The task is to find, among 12 crystals that contain gallium, a crystal whose elastic constant C12 is 122.4 GPa within 4.0 GPa. Each candidate is calculated in turn with PET-MAD-S 1.6, using UPET. Earlier calculations have provided the formation energy for every candidate. These are collected in the following table.

<table>
<tr><th>candidate</th><th>formation energy (eV/atom)</th></tr>
<tr><td>La2Ga4Pd3Ir (P4mm)</td><td>-0.88</td></tr>
<tr><td>Al2GaSb3 (P3m1)</td><td>-0.25</td></tr>
<tr><td>Ga2SbBr (R-3m)</td><td>-0.16</td></tr>
<tr><td>AlGaAu (R-3m)</td><td>-0.35</td></tr>
<tr><td>Al3Ga3Sb5P (P3m1)</td><td>-0.28</td></tr>
<tr><td>LiGaS2 (P3m1)</td><td>-1.09</td></tr>
<tr><td>GaAs (rock salt)</td><td>-0.03</td></tr>
<tr><td>YSc2GaN4 (R3m)</td><td>-1.60</td></tr>
<tr><td>GaIn4As5 (I-4)</td><td>-0.39</td></tr>
<tr><td>Al3GaIn2N6 (P3m1)</td><td>-0.88</td></tr>
<tr><td>AlGa3Sb4 (P-4m2)</td><td>-0.24</td></tr>
<tr><td>AlGa4BN6 (P3m1)</td><td>-0.75</td></tr>
</table>

Previous results for crystals that contain gallium suggest that a higher formation energy generally accompanies a lower elastic constant C12. The choice of candidate is guided by this. For the first candidate, GaIn4As5, we obtain an elastic constant C12 of 37.2 GPa. To bring the value up, we move to LiGaS2, whose formation energy of -1.09 eV/atom is lower. Its result is 38.5 GPa. Since the value is too low, we choose YSc2GaN4, with a lower formation energy of -1.60 eV/atom, and obtain 124.1 GPa. This crystal is therefore the one we wanted, found after three runs.